### A target maximum zone-centre phonon frequency without LO shift among crystals of space group Cm

We calculate the maximum zone-centre phonon frequency without LO shift of 9 crystals of space group Cm one by one with MACE-MPA-0 in MACE until one reaches 443.20 cm⁻¹ within 10.00 cm⁻¹.

The following table shows the bulk modulus of each candidate, taken from earlier calculations.

| candidate | bulk modulus (GPa) |
|---|---|
| In4Sb2AsP | 46.31 |
| Mg2ZnCdSe4 | 45.70 |
| TiSn3Se2S6 | 36.68 |
| In3SbAsP | 50.43 |
| Si10GePb | 74.49 |
| Zr2V2SeS7 | 36.70 |
| MgZn2Te2Se | 42.53 |
| Mg3Zn2CuO6 | 120.61 |
| TaNbN | 276.95 |

Earlier results for crystals of space group Cm show that those with a higher bulk modulus mostly have a higher maximum zone-centre phonon frequency without LO shift. This guides the choice of candidates.

The search starts at TaNbN, whose maximum zone-centre phonon frequency without LO shift is 585.05 cm⁻¹. The result is too high. A lower bulk modulus points to Mg3Zn2CuO6, with 120.61 GPa, and the calculation gives 548.69 cm⁻¹. The value exceeds the target, so we move to In3SbAsP, whose bulk modulus of 50.43 GPa is lower. It gives 298.65 cm⁻¹. A straight line through the last two results puts the target at a bulk modulus of about 91.00 GPa. Of the remaining candidates, Si10GePb comes closest, with 74.49 GPa, and gives 440.19 cm⁻¹. This crystal is the one the search looks for, so it ends here.